The target is a density of 7.712 g/cm³ for TaWMo2Si8 (Pmmm), with a tolerance of 0.010 g/cm³. The setting varied is biaxial strain in the (100) plane, and each point is calculated with PET-OMat-S in UPET. No settings other than -0.75, 0, +0.75 and +1.5 % can be run.

Starting from 0 % gives 7.784 g/cm³.
The current value is too high. It is known that stretching a crystal usually lowers its density. Accordingly, +1.5 % comes next and yields 7.637 g/cm³.
The last two runs, joined by a straight line, point to about +0.73 %. At +0.75 %, the nearest setting available, the result is 7.709 g/cm³.
With the result this close to 7.712 g/cm³, within the tolerance, no further runs are needed. The search took three runs.